Here, 13 chlorine-doped crystals are candidates, and the task is to find one whose substitution energy is 3.1 eV, within 0.2 eV. Substitution energy is calculated for each in turn with PBE in the unnamed code. From earlier calculations, the distance to the site's neighbours is known for every candidate:

| candidate | crystal structure | defect | mean distance to neighbours (Å) |
|---|---|---|---|
| MoN | P6_3mc | Cl-doped, cell of 32 atoms | 2.41 |
| Mo6SnS8 | R-3 | Cl-doped, cell of 30 atoms | 2.46 |
| Zn3SeS2 | P3m1 | Cl-doped, cell of 48 atoms | 2.58 |
| WMoN2 | P6_3/mmc | Cl-doped, cell of 32 atoms | 2.36 |
| CdS | P6_3mc | Cl-doped, cell of 48 atoms | 2.82 |
| GeSnSb2Te5 | Cm | Cl-doped, cell of 36 atoms | 3.16 |
| PbSe | rock salt | Cl-doped, cell of 32 atoms | 3.21 |
| Sc2GaInO6 | Cm | Cl-doped, cell of 30 atoms | 2.23 |
| HfTaC2 | R-3m | Cl-doped, cell of 28 atoms | 2.54 |
| Al2S3 | Cc | Cl-doped, cell of 30 atoms | 2.44 |
| TiNbInC | P-6m2 | Cl-doped, cell of 32 atoms | 2.35 |
| TiV3O8 | Cmmm | Cl-doped, cell of 24 atoms | 2.41 |
| TaNbW2S8 | – | Cl-doped, sheet, cell of 36 atoms | 2.53 |

In earlier results for chlorine-doped crystals, crystals with a larger distance to the site's neighbours mostly show a lower substitution energy, and the candidates are chosen accordingly.

The search begins with Cl-doped PbSe, which gives -0.3 eV. Since the result is too low, Cl-doped Zn3SeS2 is chosen for its smaller distance to the site's neighbours (2.58 Å). It gives 1.2 eV. Cl-doped TiNbInC follows, as its distance to the site's neighbours of 2.35 Å is smaller and the last result was too low. The result is 2.8 eV. Too low. Next comes Cl-doped Sc2GaInO6, whose distance to the site's neighbours is smaller at 2.23 Å, and it gives 3.0 eV. That value lies within the tolerance, and the search among crystals ends here after four runs.